# Identification of a crystal with a given mean nearest-neighbour distance among crystals that contain tantalum

It was to be determined which of 10 crystals that contain tantalum has a mean nearest-neighbour distance of 2.63 Å within 0.01 Å. Candidates were calculated one after the other using VASP at the rev-vdW-DF2 level. Known values of the mean atomic mass for the candidates are listed as follows.

| candidate | structure | mean atomic mass (u) |
|---|---|---|
| TaNbTe2SeS | P3m1 | 106.7 |
| TaSnSe2S2 | P3m1 | 87.0 |
| Ta2W2Te7S | Cm | 137.9 |
| Ta3Mo | P2/m | 159.7 |
| TaPtTe2Se2 | Pm | 131.5 |
| TaAlPb2O6 | P4/mmm | 71.8 |
| TaWMo2S8 | Cm | 67.8 |
| TaMoSe2S2 | P3m1 | 83.2 |
| TaWP2I2 | P-6m2 | 113.4 |
| TaPt2Te3Se3 | P3m1 | 132.3 |

Earlier results for crystals that contain tantalum show that those with a higher mean atomic mass mostly have a larger mean nearest-neighbour distance. This is used to guide the choice of candidates.

For TaSnSe2S2, calculated first, the result was 2.58 Å.

A result below the target was obtained, so TaNbTe2SeS was selected, having a higher mean atomic mass of 106.7 u. The calculation gave 2.63 Å.

This crystal is therefore the one that was sought, and the search is ended.